## Finding the strain along [0001] under uniaxial stress that gives Ta3AlC2 (P6_3/mmc) a target volume per atom

For Ta3AlC2 (P6_3/mmc), we search for the strain along [0001] under uniaxial stress that gives a volume per atom of 13.31 Å³ within 0.01 Å³, using r2SCAN in VASP 6.6.1. The data set contains runs at -1, 0, +1 and +2 % only.

Starting at 0 %, the calculation gives 13.24 Å³. The value so far is too low. Since stretching a crystal usually gives it more volume, the search moves to +2 %, which gives 13.38 Å³. A linear estimate from the last two runs puts the target near +1.0 %. We run at +1 %, the closest setting available, and obtain 13.31 Å³. This value falls within the tolerance of the target, so the search ends here after three runs.